For Li3Al2 (R-3m), the thickness of a film with (0001) faces is varied until the work function comes to 4.171 eV, within 0.002 eV. The calculations use PBE in VASP. Only the settings 4.7, 9.4, 14.1 and 18.8 Å are available for runs.

Run 1, at 14.1 Å: 4.178 eV. Too high. To find the direction, a second run follows at 9.4 Å, giving 4.172 eV. This is within the tolerance, and the search ends after two runs.